For HfVN2 (P-6m2), the biaxial strain in the (0001) plane is changed until the density is 11.04 g/cm³, within 0.03 g/cm³. All runs are done with LDA in GPAW 26.7.0. Only the values -1.2, 0, +1.2 and +2.4 % can be sampled in the calculations.

The search begins at -1.2 %, which gives 11.24 g/cm³. The last value was too high. It is known that stretching a crystal usually lowers its density. This points to +1.2 % as the next setting. The run gave 10.86 g/cm³.

A linear estimate from the last two runs puts the target near +0.1 %. The closest setting is 0 %. It gives 11.05 g/cm³. This value is close enough to the target. The search is complete after three runs.